Aim of this experiment: find, among 13 crystals that contain magnesium, one with a mean nearest-neighbour distance of 1.9530 Å (tolerance 0.0400 Å). Method: r2SCAN+D3(BJ) in GPAW, one candidate after the other.

Each candidate is listed below with its mean atomic mass, which is known in advance.

```
candidate         structure  mean atomic mass (u)
MgZnTe2                P3m1                  86.2
MgAu              CsCl type                 110.6
KMgF3      cubic perovskite                  24.1
Mg2AuAs             Heusler                  80.1
MgO             zinc blende                  20.2
MgBe7C4               P-43m                  11.3
Mg2AsBr                 R3m                  50.9
LiMg2Ag             Heusler                  40.9
Mg2AsI                  R3m                  62.6
MgZnCl4               P-4m2                  38.6
Mg2SeS                 P3m1                  39.9
MgSe2             CdI2 type                  60.7
MgSn5O6                P4mm                  59.5
```

Among crystals that contain magnesium, a higher mean atomic mass mostly goes with a larger mean nearest-neighbour distance, as earlier results show. We use this to choose which candidate to calculate.

For LiMg2Ag, the first candidate, the mean nearest-neighbour distance is 2.8500 Å.

The value exceeds the target. A candidate with a lower mean atomic mass is MgBe7C4 (11.3 u), and its result is 1.9150 Å.

That meets the target of 1.9530 Å, so the search stops with this crystal.